Target: a density of 8.68 g/cm³ for TiTaNb2C4 (P2/m), within 0.01 g/cm³. Variable: strain along [100] under uniaxial stress. Method: r2SCAN in VASP. The settings at which a run can be performed are 0, +1.5, +3 and +4.5 %, and no intermediate values are available.

A first calculation at 0 % gives 8.75 g/cm³. So far the result is too high. It is known that stretching a crystal usually lowers its density. The next setting is therefore +1.5 %, and it yields 8.68 g/cm³. This meets the target of 8.68 g/cm³ within the tolerance, and the search is complete after two runs.